Goal: a minimum direct gap of 2.7 eV, within 0.2 eV, among 14 crystals that contain aluminium. Method r2SCAN, program unnamed, one crystal per run. Earlier calculations give the following mean nearest-neighbour distance for the candidates.

| candidate | mean nearest-neighbour distance (Å) |
|---|---|
| AlGaIn2Sb4 (P-4m2) | 2.7205 |
| Al3In3Sb2AsP3 (P31m) | 2.5333 |
| AlGa6N7 (C2/m) | 2.0775 |
| Ga3AlAs4 (P3m1) | 2.4525 |
| Al3Ga2InP6 (Pm) | 2.3749 |
| Y2AlGaN4 (P3m1) | 2.0009 |
| YAlGa4N6 (Cm) | 1.9393 |
| AlSb (zinc blende) | 2.6749 |
| ZnAlPSe (R3m) | 2.3709 |
| BaTiAl2O6 (R32) | 1.9188 |
| Al3BN4 (Cmc2_1) | 1.7307 |
| Al2CuAsSe2 (I-4m2) | 2.4238 |
| LuYAl6O12 (P1) | 1.8239 |
| LaLuAl2O6 (I-42m) | 1.9914 |

Guide for the search: in earlier results for crystals that contain aluminium, minimum direct gap mostly falls as mean nearest-neighbour distance rises, a larger mean nearest-neighbour distance going with a smaller minimum direct gap.

1. Start with LaLuAl2O6: 4.4 eV.
2. Too high, so the search moves to a larger mean nearest-neighbour distance. ZnAlPSe, with 2.3709 Å, gives 2.6 eV.

That meets the target of 2.7 eV, so this crystal is the one looked for. Stopped after two runs.